We want the strain along a shortest lattice vector under uniaxial stress at which GeSe (single layer) has an electron affinity of 3.477 eV, to within 0.009 eV. To find it we run PBEsol in GPAW 26.7.0 at several settings. Runs are possible only at 0, +0.75, +1.5 and +2.25 %.

The first run, at 0 %, gives 3.413 eV. The first run sat at one end of the available range and came out too low, so only settings on one side remain. The next run uses +0.75 % and gives 3.474 eV. That is close enough to 3.477 eV to count, so the search ends after two runs.